A search among crystals that contain oxygen for a wanted value of mean nearest-neighbour distance

The question is which of 10 crystals that contain oxygen has a mean nearest-neighbour distance of 2.05 Å, within 0.03 Å. The mean nearest-neighbour distance was calculated for one candidate at a time, with SevenNet-l3i5 in SevenNet.

For guidance, the table gives the known mean atomic mass of every candidate.

```
candidate,mean atomic mass (u)
KBiO3 (cubic perovskite),59.21
YBiSeO2 (Cmcm),81.77
VO2 (P4_2/mnm),27.65
NbV3O8 (Cmmm),31.14
HfSi2GeO8 (P2),36.27
Y2Hf2O7 (Fd-3m),58.80
Ca9GeSn2O3 (P-3m1),47.92
LuVO3 (Imma),54.78
HfSi2GeO8 (I-4m2),36.27
GaNO4 (P3_221),24.62
```

The choice of the next candidate is guided by earlier results for crystals that contain oxygen, in which a higher mean atomic mass mostly coincided with a larger mean nearest-neighbour distance. The first candidate is VO2, with a calculated mean nearest-neighbour distance of 1.91 Å. Too low, so HfSi2GeO8 (I-4m2) was next, as its mean atomic mass of 36.27 u is higher. The result was 1.71 Å. The result for HfSi2GeO8 (I-4m2) moved away from the target, against the rule of thumb, so the mean atomic mass is evidently not all that counts. Since the result is below the target, I chose a crystal with a higher mean atomic mass, namely LuVO3 (54.78 u), which gave 2.05 Å. That matches the target of 2.05 Å, so this crystal is the one looked for.